Calculations with PBEsol (GPAW) were used to establish which strain along [100] under uniaxial stress brings the uniaxial stress of TaNb3Se8 (P2/m) to −1.18 GPa, with a tolerance of 0.10 GPa. Only the settings -1.5, -0.75, +0.75 and +1.5 % were accessible in the calculations.

A value of −0.59 GPa is obtained in the first run, at −0.75 %.

Because more stretching needs more tensile stress, a result that is too high points to −1.5 % as the next setting. That run gives −1.24 GPa.

The result meets the target of −1.18 GPa within the tolerance, which ends the search.

By interpolation, the setting that gives exactly −1.18 GPa is close to −1.431 %.